A screen of crystals of two elements for a chosen isotopically pure lattice thermal conductivity at 300 K

We search 12 crystals of two elements for one with an isotopically pure lattice thermal conductivity at 300 K of 311 W/(m K) to within 9 W/(m K). Candidates are calculated one after another using PET-OMAD-S in UPET. Values of the transverse speed of sound are already available for all candidates from earlier calculations and are summarized in the following table.

```json
[
  {"candidate": "AlN (zinc blende)", "transverse speed of sound (km/s)": 5.95},
  {"candidate": "CaF2 (fluorite)", "transverse speed of sound (km/s)": 3.65},
  {"candidate": "AlP (wurtzite)", "transverse speed of sound (km/s)": 4.14},
  {"candidate": "ZnTe (wurtzite)", "transverse speed of sound (km/s)": 2.02},
  {"candidate": "GaSb (zinc blende)", "transverse speed of sound (km/s)": 2.16},
  {"candidate": "Si9Sn (I-4)", "transverse speed of sound (km/s)": 3.89},
  {"candidate": "Si9C (I-4)", "transverse speed of sound (km/s)": 5.10},
  {"candidate": "Si9Ge (Imm2)", "transverse speed of sound (km/s)": 4.30},
  {"candidate": "FeP2 (Pnnm)", "transverse speed of sound (km/s)": 5.10},
  {"candidate": "BeS (zinc blende)", "transverse speed of sound (km/s)": 5.10},
  {"candidate": "Si9Pb (Imm2)", "transverse speed of sound (km/s)": 3.39},
  {"candidate": "BaS (rock salt)", "transverse speed of sound (km/s)": 2.33}
]
```

Earlier results for crystals of two elements show a tendency for the isotopically pure lattice thermal conductivity at 300 K to be higher when the transverse speed of sound is higher. This is used to guide the selection. For Si9C, the first candidate, the isotopically pure lattice thermal conductivity at 300 K comes out as 60 W/(m K). Since the result is too low, the next candidate should have a higher transverse speed of sound. We choose AlN, with 5.95 km/s, and obtain 310 W/(m K). This value agrees with the target of 311 W/(m K) within the tolerance, so this crystal is the one looked for.